We wish to determine the thickness of a film with (11-20) faces for which AlH3 (R-3c) has a minimum direct gap of 3.40 eV, allowing a tolerance of 0.03 eV. Each trial is a calculation with r2SCAN, carried out in VASP. The geometries were not optimized anew: they had been relaxed beforehand with PBEsol. The search is restricted to the settings at which runs can be performed, namely 4.4, 6.6, 8.8 and 11 Å.

A first calculation at 8.8 Å gives a value of 3.20 eV. This value is too low. One run alone cannot show which way to go, so we next calculate at 4.4 Å, with the result 3.74 eV. Between 4.4 Å and 8.8 Å the target must be crossed. Accordingly we calculate at 6.6 Å and find 3.39 eV. This lies within the tolerance of the target, and the search ends here after three runs.